At which biaxial strain in the (001) plane does the minimum direct gap of BaCaTi2O6 (P4/mmm) reach 2.49 eV, within 0.01 eV? This is answered here by calculations with r2SCAN in VASP. Before these calculations, the structures had been relaxed with another method, PBEsol. The data set covers the settings -1.5, 0, +1.5 and +3 % and no others.

We begin at 0 %, where the calculation gives 2.51 eV. Too high so far. A second point is needed to see the direction, and the run at +3 % gives 2.41 eV. With the target bracketed by the runs at 0 % and +3 %, the next setting is +1.5 %, between them. This gives 2.45 eV. The search ends without a match. Settings 0 % and +1.5 % sit next to each other and their results enclose 2.49 eV, yet both fall outside the tolerance. The best available choice is 0 %, giving 2.51 eV, and a straight line between the two results would reach the target near +0.5 %.